Among 11 crystals that contain zirconium, we look for a volume per atom of 14.727 Å³, within 0.200 Å³, and run AM05 in VASP 6.6.1 on one candidate at a time.

The known mean atomic mass of all candidates appears in the table below.

```
candidate         structure  mean atomic mass (u)
Zr3HfO8                C2/m                    48
ZrWC2                  R-3m                    75
ZrVN2                 P-6m2                    43
ZrTiN2                P-6m2                    42
Ba2ZrHfO6             Fm-3m                    64
Zr4CN3                 Cmmm                    52
SrZrAl2O6            P4/mmm                    33
ZrHfPb2O6               R3m                    78
BaZrO3     cubic perovskite                    55
ZrHf3S8               P-42m                    74
Zr3TiN4               Pm-3m                    47
```

Earlier work on crystals that contain zirconium shows the volume per atom mostly rising together with the mean atomic mass, so candidates with a higher mean atomic mass are expected to have a larger volume per atom. Our first calculation, on ZrTiN2, returns 10.545 Å³. Too low. The next candidate, Ba2ZrHfO6, has a higher mean atomic mass (64 u) and yields 14.569 Å³. It is the crystal the search is after, so no further candidate is checked.